This section searches 11 crystals that contain sulfur for a crystal with a shear modulus of 11 GPa, to within 2 GPa. Each candidate in turn is calculated in SevenNet with SevenNet-0.

Earlier calculations give the formation energy of each candidate, as listed in the following table.

| candidate | formation energy (eV/atom) |
|---|---|
| ZnBeS2 (R-3m) | −0.51 |
| Ga4Ge2SeS (I-4) | −0.30 |
| MgMnS2 (R3m) | −0.98 |
| CuAg2SeC3S2N3 (Cm) | 0.18 |
| Pb4Se3S (Pm-3m) | −0.56 |
| Mg3SO2 (P-3m1) | −2.08 |
| BeS (wurtzite) | −1.07 |
| Mg6Te3SeS2 (Cm) | −1.10 |
| LuTaS4 (P-4m2) | −1.19 |
| Pb6SeS5 (P2/m) | −0.55 |
| Mg5Cd3S8 (P-4) | −1.12 |

Previous results for crystals that contain sulfur indicate that a higher formation energy mostly comes with a lower shear modulus. Candidates are chosen with this in mind. We begin with MgMnS2, which gives 19 GPa. Being too high, the value points to a higher formation energy. Accordingly, Pb4Se3S (−0.56 eV/atom) is calculated next, giving 20 GPa. The step to Pb4Se3S did not bring the value closer to the target, despite the rule of thumb. Evidently the formation energy is not the only factor, and the search proceeds. Being too high, the value points to a higher formation energy. Accordingly, Ga4Ge2SeS (−0.30 eV/atom) is calculated next, giving 11 GPa. Here the target of 11 GPa is met, and the crystal in question has been found after three runs.